The target was a volume per atom of 16.19 Å³ for Sr2MnO3 (C2/c), within 0.03 Å³, reached by varying the biaxial strain in the (001) plane. The calculations used rigid-ion Morse in LAMMPS 22 Jul 2025. Runs were possible only at -2, -1, 0, +1 and +2 %.

A first calculation at −1 % returned 15.88 Å³. It is known that stretching a crystal usually gives it more volume. Because the current value was too low, 0 % was chosen next. It gave 16.03 Å³. A straight line through the last two runs reached the target at about +1.1 %. The nearest available setting, +1 %, gave 16.20 Å³. The tolerance was met at this point, and the search for 16.19 Å³ was complete.

The table below records every run from this study in the order it was carried out.

| strain (%) | volume per atom (Å³) |
|---|---|
| −1 | 15.88 |
| 0 | 16.03 |
| 1 | 16.20 |